PBEsol calculations in VASP are used to find the pressure at which the volume per atom of CuPt (R-3m) equals 13.144 Å³ to within 0.030 Å³. Runs are available at 0, 1.5, 3 and 6 GPa and at no other settings.

A first calculation at 3 GPa returns 13.229 Å³. The value obtained so far is too high. Since pressure lowers the volume per atom, the next run uses 6 GPa, which gives 13.072 Å³. No setting reaches the target of 13.144 Å³. It lies between the results for the neighbouring settings 3 GPa and 6 GPa, but neither is within the tolerance. The closest is 6 GPa, with 13.072 Å³. A straight line between the two results would reach the target at about 4.6 GPa.